Selecting among crystals of four elements by effective hole mass

The aim here is to find which of 14 crystals of four elements has an effective hole mass of 2.006 mₑ within 0.070 mₑ, calculating the effective hole mass with WC in GPAW for one candidate at a time.

Previous calculations supply the minimum direct gap for all candidates, listed in the table that follows.

| candidate | minimum direct gap (eV) |
|---|---|
| ScAlGa2N4 (P3m1) | 2.442 |
| CdCu2SiSe4 (I-42m) | 0.308 |
| NaCNO (R3m) | 4.705 |
| Zn3CdSe3S (R3m) | 1.070 |
| BeCd2HgTe4 (Pmm2) | 0.614 |
| ScPSe2S2 (C2) | 0.816 |
| Mg2HgTe2Se (I-4m2) | 0.783 |
| Al3GaAs3P (Cm) | 1.472 |
| AlB2AsP2 (I-4m2) | 0.576 |
| AlCu2BSe4 (I-4) | 1.345 |
| Rb2KBiF6 (Fm-3m) | 4.768 |
| GaPSe2S2 (C2) | 1.783 |
| Be2GeSnAs4 (I-4) | 0.830 |
| AlPSe2S2 (C2) | 1.567 |

Among crystals of four elements, a larger minimum direct gap has mostly gone along with a larger effective hole mass in earlier results, which served as a guide in this search.

Starting with Al3GaAs3P, the calculation yields 0.223 mₑ. Being too low, the result leads to Rb2KBiF6, a candidate with a larger minimum direct gap of 4.768 eV. Its calculation gives 1.960 mₑ. That matches 2.006 mₑ within the tolerance, so this crystal is the one being looked for.